Determination of the biaxial strain in the (100) plane yielding a specified density for Cu3Ag3Pt (Cmcm)

Calculations with EAM in LAMMPS were used to find the biaxial strain in the (100) plane at which Cu3Ag3Pt (Cmcm) attains a density of 11.779 g/cm³, within 0.007 g/cm³. No settings other than -0.5, 0, +0.5 and +1 % can be used in the calculations.

The search was begun at 0 %, where 11.734 g/cm³ was obtained.

Because stretching a crystal usually lowers its density, a value that is too low indicates on which side the next setting should lie. Accordingly, -0.5 % was tried, with a result of 11.776 g/cm³.

This result is within the tolerance, so the search was concluded.